### Finding the biaxial strain in the (001) plane that gives Si3Ge5 (P-43m) the wanted in-plane stress

I looked for the biaxial strain in the (001) plane that brings the in-plane stress of Si3Ge5 (P-43m) to 0.87 GPa, within 0.10 GPa, using GFN1-xTB in tblite. Only -1, -0.5, +0.5 and +1 % are available as settings for the runs, so intermediate values can't be checked directly.

Starting at −1 %, the result is −1.14 GPa. The current value is too low, and more stretching needs more tensile stress. That makes +0.5 % the sensible next step. It gave 0.57 GPa. That moved the right way but not far enough, so the next run is further on, at +1 %. It gives 1.10 GPa. So the search ends without a match. The results for +0.5 % and +1 % bracket 0.87 GPa, but both are outside the tolerance. The nearest is +1 % at 1.10 GPa, and a linear interpolation suggests the target would be reached at about +0.78 %.